Which of the 8 crystals of space group P-6m2 that contain nitrogen has a volume per atom of 9.53 Å³, to within 0.03 Å³? Calculations with AM05 in Quantum ESPRESSO 7.5 answer this, taking one candidate at a time. For every candidate the mean atomic mass is available in advance:

```
candidate  mean atomic mass (u)
TaNb3N4                      64
HfMoN2                       76
NbVN2                        43
Nb3MoN4                      54
Nb3VN4                       48
NbRuN2                       55
TiNbN2                       42
TaNbN2                       75
```

Earlier results for crystals of space group P-6m2 that contain nitrogen show that those with a higher mean atomic mass mostly have a larger volume per atom. This guides the choice of the next candidate. NbRuN2 is calculated first. Its volume per atom is 10.26 Å³. Too high. Next: NbVN2, with a lower mean atomic mass (43 u). Result: 9.52 Å³. With this result the crystal matches the target of 9.53 Å³ within the tolerance, and the search stops.